A maximum zone-centre phonon frequency without LO shift of 221.5 cm⁻¹, within 10.0 cm⁻¹, is the target of this search among 11 crystals of the WC type. For each candidate, the maximum zone-centre phonon frequency without LO shift is obtained from a separate PBEsol calculation in SIESTA. For all candidates, the mean atomic mass is available in advance, as listed below.

```
candidate  mean atomic mass (u)
HfS                         105
HfSe                        129
HfTe                        153
AlAg                         67
AlCu                         45
HgPb                        204
InAg                        111
TaP                         106
LiPd                         57
AgRu                        104
MoP                          63
```

In earlier results for crystals of the WC type, the maximum zone-centre phonon frequency without LO shift is mostly lower when the mean atomic mass is higher. The selection of candidates is based on this. The first candidate is MoP, for which a maximum zone-centre phonon frequency without LO shift of 410.6 cm⁻¹ is obtained. The last result exceeds the target. A candidate with a higher mean atomic mass is therefore calculated: HfTe (153 u), which yields 183.2 cm⁻¹. A linear estimate from the last two results places the target near a mean atomic mass of 138 u. The closest remaining candidate is HfSe, at 129 u, which yields 215.3 cm⁻¹. With this result inside the tolerance, the crystal is identified as the one sought, after three runs.